At which biaxial strain in its plane does the band gap of BN (single layer) come to 4.57 eV, within 0.01 eV? We answer this with PBEsol calculations in ABINIT. We can run the calculation at 0, +0.75, +1.5 and +3 %, and at no other setting.

A run at 0 % comes first. It returns 4.65 eV.

An extreme setting was tried first. The value there is too high. Only one direction is left open. Setting +1.5 % is run next. It yields 4.54 eV.

Draw a straight line through the last two points. It meets the target near +1.09 %. At +0.75 %, the closest setting, we get 4.59 eV.

The search ends without a match. Neighbouring settings +0.75 % and +1.5 % bracket the target 4.57 eV. Both results lie outside the tolerance. Setting +0.75 % comes closest, with 4.59 eV. Interpolating between the two gives about +1.05 %.